We determine the share of Na replaced by Mg at which the Grüneisen parameter of Na (hcp) reaches 1.21 to within 0.02, using PBEsol calculations performed with VASP. The available runs are restricted to settings of 0, 16.7, 83.3 and 100 %.

A first calculation is made at 100 %, giving 1.49. A result that is too high at the outermost setting leaves only one direction open. The subsequent run therefore used 83.3 %, for which the value was 1.45. The last step went in the right direction but not far enough, so the next run is made further on, at 16.7 %. It gives 1.21. With this result inside the tolerance, the search is complete after three runs in total.